For Si3Ge2PbC2 (Pm), the strain along [001] under uniaxial stress is sought that brings the mean nearest-neighbour distance to 2.1171 Å, within 0.0005 Å, using SevenNet-0 calculations in SevenNet. Only the settings -1, 0, +1 and +2 % can be computed.

Starting at 0 %, the value is 2.1111 Å. The current value is too low, and stretching a crystal usually moves its atoms apart. This points to +2 % as the next setting. It gives 2.1171 Å. At +2 %, the value of 2.1171 Å meets the target of 2.1171 Å. The search took two runs.